Using UPET 0.3.1 with PET-OMat-S, the search determines the biaxial strain in the (11-20) plane at which the density of CdS (NiAs type) equals 5.495 g/cm³, within a tolerance of 0.008 g/cm³. Calculations are limited to a fixed set of settings, namely 0, +1, +2 and +3 %.

A first calculation at 0 % yields 5.662 g/cm³.

The latest result is too high. The next setting is taken from the side indicated by the fact that stretching a crystal usually lowers its density, so the search proceeds to +1 %, where the value is 5.614 g/cm³.

Following a straight line through the previous two runs, the target should lie near +3.5 %. The nearest setting that can be used is +3 %, and it yields 5.498 g/cm³.

This meets the target within the allowed tolerance, and the search ends with three runs in total.